13 crystals that contain zirconium. Looking for an electronic permittivity of 4.015 (within 0.300). One calculation per candidate, PBE+D3(BJ) in VASP. Known from earlier runs: the band gap of each candidate. See the table.

\begin{tabular}{lrr}
\hline
candidate & structure & band gap (eV) \\
\hline
ZrTiCl8 & P2 & 2.5 \\
ZrSnCl8 & P2 & 2.4 \\
ZrHfI4Cl4 & P2 & 1.9 \\
ZrPCl & P3m1 & 1.7 \\
Zr2BrN2Cl & Pmm2 & 1.8 \\
ZrNCl & R-3m & 1.8 \\
Zr3HfP4I4 & P3m1 & 1.4 \\
ZrHfCl8 & P2 & 3.6 \\
ZrAsBr & P3m1 & 1.3 \\
ZrS2 & CdI2 type & 0.7 \\
ZrHf3P4I4 & P3m1 & 1.5 \\
ZrMo2O8 & P-3m1 & 3.1 \\
ZrCl4 & P2/c & 3.6 \\
\hline
\end{tabular}

Earlier results on crystals that contain zirconium: as the band gap rises, the electronic permittivity mostly falls. A larger band gap usually means a lower electronic permittivity. This guides which candidate to try.

Run 1 is ZrSnCl8. Its electronic permittivity comes out at 3.433. This is below the target, so a crystal with a smaller band gap is next: Zr2BrN2Cl, with 1.8 eV. It gives 5.629. Too high. Next comes ZrHfI4Cl4, whose band gap is larger at 1.9 eV. Its result is 4.281. This is the one. We stop here.